### Screening of crystals of three elements for a target minimum direct gap

Among 15 crystals of three elements, the aim was to find one with a minimum direct gap of 2.32 eV within 0.10 eV. The minimum direct gap was calculated for one candidate at a time with HSE06 in the unnamed code. Prior to these calculations, the structures were relaxed with r2SCAN.

The following table gives the mean atomic mass of each candidate, which was available beforehand.

```
candidate              mean atomic mass (u)
ScInO3 (R-3c)                         41.55
SiSn3O8 (C2/m)                        42.68
NbGaBr6 (R-3)                         80.26
NbInO4 (P2/c)                         45.29
In2Pb3O6 (I4/mmm)                     86.11
Ge5SnN8 (R-3m)                        42.42
Y2AlN3 (Immm)                         41.14
AgC2N3 (Cmcm)                         28.99
LaNiBi (half-Heusler)                135.53
SrZnO2 (Cmcm)                         46.25
SrCd2O3 (Immm)                        60.07
BiVO4 (I4_1/amd)                      53.99
AlAuSe2 (I-42d)                       95.47
YCuS2 (Pnma)                          54.14
Nb6PbO16 (Amm2)                       44.37
```

The choice was guided by earlier results for crystals of three elements, in which a higher mean atomic mass mostly went with a smaller minimum direct gap.

1. For AlAuSe2, the first crystal calculated, the result was 1.15 eV.
2. The value was below the target. A crystal with a lower mean atomic mass, SrCd2O3 at 60.07 u, was calculated next and yielded 2.03 eV.
3. A straight line through the last two results placed the target at a mean atomic mass of about 48.40 u. Of the remaining candidates, SrZnO2 came closest (46.25 u) and gave 3.77 eV.
4. Fitting a straight line to the last two points gave a mean atomic mass of roughly 57.77 u for the target. The candidate nearest to this, YCuS2 (54.14 u), gave 2.26 eV.

This value agreed with the target of 2.32 eV within the tolerance, and the crystal was taken as the one sought.